Tuning the strain normal to the plane of GaInO3 (R3c) by biaxial strain in the (11-20) plane

Target: strain normal to the plane of GaInO3 (R3c) equal to -1.18 %, tolerance 0.20 %. Variable: biaxial strain in the (11-20) plane. Method: PBE. Program: VASP. Runs are available only at the following settings: -3, -1.5, +1.5 and +3 %.

Starting at -1.5 %, the result is 1.18 %.

As a crystal that is stretched in a plane usually gets thinner across it, a value that is too high indicates on which side to continue. The next run uses +1.5 % and yields -1.17 %. The tolerance is met. No further runs are made.